Using r2SCAN in the unnamed code, we go through 9 crystals that contain lanthanum one at a time, looking for an elastic constant C12 of 75.0 GPa within 3.0 GPa. For reference, these are the volumes per atom of the candidates from earlier calculations.

| candidate | structure | volume per atom (Å³) |
|---|---|---|
| LaPt2 | cubic Laves | 20.0 |
| LaGa3Rh | I4mm | 19.8 |
| LaScIn2O6 | P-6m2 | 14.7 |
| La2Si3N4O3 | P-42_1m | 13.0 |
| LaIrGe | I4_1md | 22.7 |
| LaIn | CsCl type | 31.0 |
| Ca3La3Pb2 | R-3m | 32.6 |
| LaSi2Ge2 | P-3m1 | 21.7 |
| KLaZr2O6 | P4/mmm | 14.1 |

We can use a trend from earlier results. For crystals that contain lanthanum, the elastic constant C12 is mostly lower where the volume per atom is larger.

We begin with Ca3La3Pb2, which gives 23.2 GPa. Since the result is below the target, we pick LaIrGe, with a smaller volume per atom of 22.7 Å³. Result: 65.6 GPa. Going by a straight line through the last two points, a volume per atom of about 20.5 Å³ should hit the target. The nearest candidate left is LaPt2 (20.0 Å³), giving 122.8 GPa. A linear estimate from the last two results points to a volume per atom of roughly 22.3 Å³. The closest remaining candidate is LaSi2Ge2, at 21.7 Å³, which gives 72.2 GPa. That is within the tolerance, so the search is over.